### Setting the volume per atom of SiGeO4 (P2) by strain along [001] under uniaxial stress

This memo records a search for the strain along [001] under uniaxial stress at which SiGeO4 (P2) has a volume per atom of 13.06 Å³, within 0.01 Å³, using PET-OMAD-S in UPET 0.3.1. The accessible settings are limited to -1.5, -1, -0.5 and 0 %.

At −0.5 %, the first result is 13.15 Å³. Stretching a crystal usually gives it more volume. With the value too high, this points to −1 % as the next setting. Result: 13.11 Å³. From a straight line through the two latest results, the target falls at roughly −1.62 %. The closest available setting is −1.5 %. It yields 13.06 Å³. This is within tolerance of the target, and the search ends.